### Choosing among crystals that contain germanium by mean nearest-neighbour distance

Exercise: which of 12 crystals that contain germanium has a mean nearest-neighbour distance of 2.5406 Å, within 0.0300 Å? The mean nearest-neighbour distance is calculated with MACE-MPA-0 in MACE 0.3.16, one candidate at a time. For every candidate we already know the mean atomic mass. The table gives it.

| candidate | structure | mean atomic mass (u) |
|---|---|---|
| EuPtGe3 | I4mm | 112.99 |
| MgZnGeS4 | Imma | 41.51 |
| VGe2 | P6_422 | 65.40 |
| Ge9Pb | R3m | 86.09 |
| Zr2Ge2SeO | P4mm | 70.45 |
| SiGeSn2O8 | Pmmm | 38.84 |
| MgZnGeO4 | C2/m | 32.33 |
| Ge3Sn2 | C2/m | 91.06 |
| Ge3Sn5Pb4 | P3m1 | 136.69 |
| Ge2Pb5C3 | P3m1 | 121.73 |
| Sc2ZnGeO6 | P-6m2 | 32.39 |
| ScGeSbTe4 | Cmme | 107.11 |

Earlier results for crystals that contain germanium show that those with a higher mean atomic mass mostly have a larger mean nearest-neighbour distance. We use this to choose the next candidate. First we calculate MgZnGeO4. This gives 1.8756 Å. The result lies below the target. So we turn to ScGeSbTe4, which has a higher mean atomic mass of 107.11 u. Its value is 2.9536 Å. The last two results define a straight line. On it, the target falls at a mean atomic mass of about 78.46 u. Ge9Pb comes closest, with 86.09 u, and gives 2.5001 Å. A straight line through the last two results puts the target at a mean atomic mass of about 87.97 u. Of the crystals left, Ge3Sn2 comes nearest, with 91.06 u. It gives 2.5564 Å. This matches the target of 2.5406 Å, so this crystal is the answer.